At which biaxial strain in the (100) plane does the mean nearest-neighbour distance of TaNbW2Mo2 (Amm2) come to 2.729 Å, within 0.001 Å? We answered this with PBEsol calculations in VASP. Only -1.6, -0.8, 0, +0.8 and +1.6 % are available as settings for the runs.

At 0 %, the result is 2.715 Å.

It is known that stretching a crystal usually moves its atoms apart. The result so far was too low, so the next setting was +1.6 %. This gave 2.729 Å.

The target was 2.729 Å, and this result is within the tolerance. The search ended after two runs.